Which of 16 crystals that contain nitrogen has an effective electron mass of 0.25 mₑ, within 0.01 mₑ? The effective electron mass is calculated with PBE in Quantum ESPRESSO 7.5, one candidate at a time.

The minimum direct gap of each candidate is known from earlier calculations and is listed below.

```
candidate          minimum direct gap (eV)
Sc3InBN5 (R3m)                       1.593
Ba2NF (P-3m1)                        1.666
YSc6InN8 (Pmm2)                      0.356
YAlN2 (P-6m2)                        0.307
AlN (wurtzite)                       4.007
NbNO (I4_1md)                        1.503
MgSnC2N4 (C2/m)                      1.125
InBN2 (P3m1)                         0.792
ScAl2InN4 (P3m1)                     1.623
ScGa6InN8 (P-42m)                    1.541
InBN2 (Cm)                           0.782
Ge2SiN4 (I-42d)                      2.451
InNO4 (P3_221)                       1.919
ScInN2 (Pna2_1)                      2.150
ScAl3Ga2N6 (Cm)                      3.111
Al4PN3 (Pm)                          0.519
```

For crystals that contain nitrogen, earlier results link a larger minimum direct gap to a larger effective electron mass in most cases. The choice of the next candidate follows this trend.

For the first candidate, MgSnC2N4, the effective electron mass comes out as 0.35 mₑ. This is too high, so the next candidate has a smaller minimum direct gap: Al4PN3, at 0.519 eV. It gives 0.25 mₑ. This is the crystal that was looked for, and the search stops here.